Calculations with HSE06 in VASP were run to find the biaxial strain in the (001) plane that brought the minimum direct gap of SrTiO3 (cubic perovskite) to 3.629 eV within 0.006 eV. The geometries used were taken from prior relaxations with LDA. No runs could be made outside the settings -2, -1, 0, +1 and +2 %.

The starting point was +2 %. The result was 3.589 eV. Since the first run was already at the limit of the range and gave too low a value, the remaining settings all lay in one direction. 0 % was selected next. Result: 3.673 eV.

By linear estimate from the two latest runs, the target lay near +1.0 %. The next run used +1 % and gave 3.631 eV. The tolerance was met, and the search ended here.